Which of 14 crystals that contain sulfur has a minimum direct gap of 2.70 eV, within 0.09 eV? The minimum direct gap is calculated with r2SCAN in VASP 6.6.1, one candidate at a time. All crystal structures are those relaxed with PBEsol before the present runs.

The candidates and their mean atomic masses, known in advance:

| candidate | structure | mean atomic mass (u) |
|---|---|---|
| BPS4 | I-4 | 28.34 |
| K6ZnS4 | P6_3mc | 38.93 |
| Zn4SnS6 | Cc | 52.05 |
| Zr2SN2 | Immm | 48.50 |
| KPtS6I | P312 | 61.49 |
| CdHg2S3 | Cm | 101.63 |
| Cu8SO3 | P-42m | 49.04 |
| ZnCd4Se2S3 | Imm2 | 76.91 |
| Pb2SeS | R-3m | 131.36 |
| Ir2SbAsS2 | P2_1 | 107.54 |
| TiS2 | I-42d | 37.33 |
| Cu3BiS3 | R-3 | 70.83 |
| BaSnS2 | P2_1/c | 80.04 |
| Pb3SeS2 | P2/m | 127.45 |

Within crystals that contain sulfur, earlier data link a higher mean atomic mass with a smaller minimum direct gap in most cases. This guides the choice, and the rule is not applied beyond crystals that contain sulfur. The first candidate is TiS2, with a minimum direct gap of 1.97 eV. The next candidate, BPS4, has a lower mean atomic mass of 28.34 u and gives 2.70 eV. The search stops here, since this crystal meets the target. Total: two runs.